At which share of S replaced by Se does the lattice parameter b of ZrHf3S8 (single layer) reach 13.0703 Å, within 0.0200 Å? Calculations with PBE in GPAW answer this. We can compute the crystal only at 0, 12.5, 62.5, 75 and 100 %.

The first run, at 75 %, gives 12.9635 Å.

Too low. To find the direction, we add a run at 100 % and obtain 13.0784 Å. This result lies close enough to the target of 13.0703 Å, and the search ends after two runs.